We look for the share of Ga replaced by Al that brings the mean nearest-neighbour distance of Ga3BP3N (Amm2) to 1.9827 Å, allowing a deviation of 0.0010 Å. The runs are PBEsol calculations carried out in VASP. Here the available settings are 0, 33.3, 66.7 and 100 %, and results exist for no others.

Starting at 100 %, the result is 1.9620 Å. We started at one end of the available settings, and the value there is too low. Only the settings on the opposite side can help, so the next run uses 66.7 % and yields 1.9622 Å.

The direction was right, but the step was too small. Going on to 33.3 % yields 1.9673 Å. The last step went the right way but not far enough, so the next run is at 0 %, further on. It gives 1.9828 Å. Since this lies within the tolerance of the target value, we stop here, having made four runs in total.